Calculations with LDA, performed in GPAW, were used to establish at which pressure the mean nearest-neighbour distance of NbNiSi (half-Heusler) came to 2.411 Å within a tolerance of 0.001 Å. The calculations were restricted to 0, 1.5, 3, 4.5 and 6 GPa, and no other settings were available.

A first calculation was carried out at 1.5 GPa and gave 2.405 Å. The current value was too low, and because pressure usually brings the atoms closer together, the search turned to the side this implied. At 0 GPa the result was 2.411 Å. This value satisfied the tolerance set for the target, and the search finished after two runs in total.